Finding the pressure at which SO2 (Aea2) reaches a set band gap

I search for the pressure that gives SO2 (Aea2) a band gap of 3.94 eV (tolerance 0.03 eV), calculating with HSE06+D3 in VASP. Runs are possible at 0, 1, 2 and 3 GPa only, so I have to work with those points.

At 0 GPa the first run gives 4.54 eV. My first run was at one end of the range of settings, and its value came out too high. That leaves only settings on one side, so I ran 1 GPa next. It gives 4.28 eV. Drawing a straight line through the last two results, I expect the target near 2.3 GPa. I run the closest setting, 2 GPa, and get 4.09 eV. From a straight line through the last two runs the target should lie at about 2.8 GPa. At 3 GPa, the closest I can use, I get 3.93 eV. This is close enough to 3.94 eV, and the search ends.